The question here is at which strain along [111] under uniaxial stress the uniaxial stress of BaPtP (P2_13) reaches 3.20 GPa, to within 0.30 GPa. We answer it with PBEsol calculations in GPAW 26.7.0. The runs are restricted to -3, -1.5, +1.5 and +3 %. No other settings can be used.

Starting at +1.5 %, the result is 1.56 GPa. So far the result is too low, and we know that more stretching needs more tensile stress. That points to +3 % as the next setting. It gives 3.09 GPa. That is within the tolerance, and the search is complete.